# Volume per atom of SrZrAl2O6 (R32) as a function of pressure

The task is to determine the pressure that brings the volume per atom of SrZrAl2O6 (R32) to 9.426 Å³, allowing a deviation of 0.040 Å³. Each run is a PET-OMAD-S calculation in UPET 0.3.1. Consider only 0, 4, 8 and 16 GPa, since runs at any other setting are not possible here.

Start with 0 GPa. The result is 10.178 Å³. The current result is too high. It is known that pressure lowers the volume per atom. The search therefore moves to 4 GPa, which gives 9.965 Å³. The line through the two most recent results meets the target at roughly 14.1 GPa. Rounded to an available setting, this is 16 GPa, giving 9.441 Å³. This meets the target of 9.426 Å³ within the tolerance. The search ends after three runs.